Searching crystals of space group Fm-3m for a target formation energy

The target is a formation energy of -0.4219 eV/atom, with a tolerance of 0.0600 eV/atom. We compute candidates from 14 crystals of space group Fm-3m one after the other, using PBEsol in VASP. We take the mean nearest-neighbour distance of each candidate from earlier calculations and collect it in the table below.

| candidate | mean nearest-neighbour distance (Å) |
|---|---|
| Sr2FeSnO6 | 2.09 |
| Ba2NiMoO6 | 2.12 |
| Cs2ZrCl6 | 2.73 |
| La2TiCoS6 | 2.43 |
| Li2PtCl6 | 2.53 |
| Ca6GeO8 | 2.17 |
| Mg2ZrPbO6 | 2.21 |
| SrFe2SnO6 | 2.05 |
| ZrNbCl6 | 2.42 |
| K3Sb | 3.64 |
| Sr2FeTeO6 | 2.16 |
| K2TiCl6 | 2.58 |
| SrInPb2O6 | 2.26 |
| RbKCu2F6 | 2.18 |

For crystals of space group Fm-3m, earlier results link a larger mean nearest-neighbour distance with a higher formation energy in most cases. The next choice relies on this.

For SrFe2SnO6, the first candidate, we obtain a formation energy of -1.6454 eV/atom. Since the result is too low, we go to a larger mean nearest-neighbour distance: K2TiCl6, at 2.58 Å, gives -1.8446 eV/atom. For K2TiCl6 the value moves the wrong way. The mean nearest-neighbour distance guides the search only in part, and we continue. To raise the result, we pick K3Sb, whose mean nearest-neighbour distance is larger at 3.64 Å. The calculation gives -0.3873 eV/atom. This crystal matches the target of -0.4219 eV/atom, and the search stops after three runs.